We determine the biaxial strain in the (100) plane at which Zr4Nb2CN5 (Pm) has a volume per atom of 12.17 Å³. The tolerance is 0.02 Å³. Calculations use SevenNet-l3i5 as implemented in SevenNet. Calculations are available only at -2, -1, 0, +1 and +2 %.

We start at 0 %. This gives 11.98 Å³.

The current result is too low. It is known that stretching a crystal usually gives it more volume. This points to +1 %, which yields 12.09 Å³.

The last two runs define a straight line. This line meets the target at about +1.7 %. We use +2 %, the nearest available setting, and obtain 12.17 Å³.

The search is complete after three runs, as this result lies within the tolerance.